Target: a density of 4.081 g/cm³ within 0.400 g/cm³, among 12 crystals of three elements. Each candidate is calculated in turn with PBE in VASP.

Each candidate's mean atomic mass is known beforehand and listed below.

```
candidate,structure,mean atomic mass (u)
Cu6Au9Ru5,P1,133
HfSi2O6,P1,37
K2AlRu4,P4mm,73
Si2NF2,I4/mmm,22
GaPt2F,P6/mmm,120
PtReB,P-6m2,131
GaAl3As4,P-43m,56
Al3NiSn,P4/mmm,52
TbSbO4,Cmmm,57
RbAgBr2,R-3m,88
SrAgI3,cubic perovskite,115
RuBrCl4,P4/mmm,54
```

Earlier results for crystals of three elements show that a higher mean atomic mass mostly goes with a higher density. This guides the choice among the candidates. For SrAgI3, the first candidate, the density is 4.893 g/cm³. This is too high, so a crystal with a lower mean atomic mass comes next: RbAgBr2, with 88 u. It gives 4.532 g/cm³. A straight line through the last two points calls for a mean atomic mass of about 54 u. RuBrCl4, whose mean atomic mass is 54 u, comes nearest and gives 3.313 g/cm³. By a straight line through the last two results, the target lies at a mean atomic mass of about 75 u. K2AlRu4 (73 u) is nearest and yields 5.339 g/cm³. A linear estimate from the last two results places the target near a mean atomic mass of 61 u. The closest remaining candidate is TbSbO4, at 57 u, giving 7.378 g/cm³. The result for TbSbO4 goes the wrong way, showing that mean atomic mass is not all that counts. The search continues. Since the value is too high, the search moves to a lower mean atomic mass: GaAl3As4 (56 u), giving 3.966 g/cm³. The value falls inside the tolerance, so the search stops with this crystal.